The question is which pressure brings the density of TiTa2NbN4 (R3m) to 11.107 g/cm³, within 0.010 g/cm³. Calculations with PBE in the unnamed code answer it. Runs are possible only at 0, 2, 4, 6 and 8 GPa.

The first run, at 4 GPa, gives 11.179 g/cm³.

So far the result is too high. Since pressure raises the density, the next setting is 2 GPa. It gave 11.109 g/cm³.

This matches the target within the tolerance. The search ends here.